### Finding the strain along [110] under uniaxial stress that gives CaTiO3 (I4/mcm) a set uniaxial stress

For CaTiO3 (I4/mcm), the strain along [110] under uniaxial stress that gives a uniaxial stress of 3.940 GPa, within 0.400 GPa, is sought with HSE06 calculations in the unnamed code. Only the settings -1.5, -0.75, +0.75 and +1.5 % are available for runs.

A first calculation at −0.75 % yields −2.297 GPa. The value so far is too low. Since more stretching needs more tensile stress, the next run uses +1.5 %, which gives 4.219 GPa. The result lies within tolerance, and the search is complete after two runs. By interpolation, about +1.404 % would give exactly 3.940 GPa.